The aim is to find the pressure that brings the lattice parameter c of Ge8Se5S3 (C2/m) to 6.8429 Å, to within 0.0030 Å. Calculations use PET-OMat-S in UPET. Runs can only be done at 0, 0.5, 1 and 1.5 GPa.

First, at 0.5 GPa: 6.8232 Å. It is known that pressure usually shortens the lattice parameters. As the current value is too low, the search moves to 0 GPa and obtains 6.8424 Å. The target of 6.8429 Å is thus met within the tolerance after two runs.